## Finding the pressure that gives Cu3SbS4 (I-42m) a chosen density of states near the Fermi level

For Cu3SbS4 (I-42m), the question is at which pressure the density of states near the Fermi level reaches 0.23 states/eV per atom, within 0.01 states/eV per atom. Calculations with PBE in VASP answer it one run at a time. The calculations can only be carried out at a fixed set of settings, namely 0, 4, 8 and 12 GPa.

Starting at 0 GPa, the calculation returns 0.29 states/eV per atom. The first run already used a setting at one end of the available range, and its result came out too high. That leaves only settings on one side to try, so the next run uses 8 GPa. It gives 0.18 states/eV per atom. Following a straight line through the latest two runs leads to roughly 4.4 GPa. At 4 GPa, the closest setting, the value is 0.23 states/eV per atom. The value now falls within the accepted range around the target, so the search is complete after three runs.